Screening crystals that contain indium for a chosen volume per atom

In this exercise, the volume per atom of 12 crystals that contain indium is calculated candidate by candidate with PBE in GPAW 26.7.0, until one is found at 26.109 Å³ within 0.600 Å³. Each candidate's mean atomic mass is known already, and the table below lists it.

| candidate | structure | mean atomic mass (u) |
|---|---|---|
| InGeB4 | Pmmm | 38.4 |
| InAgSn | Cm | 113.8 |
| ZnIn2SnO6 | P-6m2 | 51.0 |
| InCu2Ag | P3m1 | 87.4 |
| GaIn5As6 | Cm | 91.1 |
| InOF | R-3m | 49.9 |
| InSe | rock salt | 96.9 |
| ZnIn2S4 | spinel | 60.5 |
| Li4InCuSn2 | R-3m | 55.4 |
| GaIn2Sb3 | C222_1 | 110.8 |
| In2Cu3Ag3 | Pmm2 | 93.0 |
| AlInF6 | R-3 | 32.0 |

Among crystals that contain indium, a higher mean atomic mass has mostly gone together with a larger volume per atom in earlier results. We use this tendency to choose among the candidates.

Starting with GaIn2Sb3, we obtain 33.923 Å³.

The result exceeds the target. We therefore turn to InCu2Ag, whose mean atomic mass is lower at 87.4 u, and obtain 16.038 Å³.

From a linear estimate based on the last two results, the target should lie at a mean atomic mass of about 100.6 u. The nearest candidate left is InSe (96.9 u), which gives 25.807 Å³.

This crystal is therefore the one sought, and the search ends here.